Which of 12 crystals of space group P-3m1 has a density of 6.30 g/cm³, within 0.30 g/cm³? Candidates are calculated one at a time, using PBE in VASP. Below, each candidate appears with its known mean atomic mass.

```
candidate  mean atomic mass (u)
Tl3S2                     135.5
Os2C3                      83.3
GaHgP2                     83.1
AgSnCl2                    74.4
RuH2Cl                     34.6
YHf2O2                     95.6
Sc2Al3As3                  49.5
Ga2F3                      39.3
ZrSn2S3                    70.8
Ga3BSb2                    77.2
VMo3S8                     49.6
Na2Pd2O3                   43.8
```

Earlier results cover crystals of space group P-3m1. In these, the density is mostly higher where the mean atomic mass is higher. The search uses this as a guide. The opening candidate, AgSnCl2, yields 4.52 g/cm³. Too low. Os2C3, with a higher mean atomic mass of 83.3 u, comes next. It yields 13.12 g/cm³. A straight line through the last two results points to a mean atomic mass of roughly 76.2 u. Among those left, Ga3BSb2 is nearest with 77.2 u. Its result is 6.18 g/cm³. This is the crystal sought. The search ends.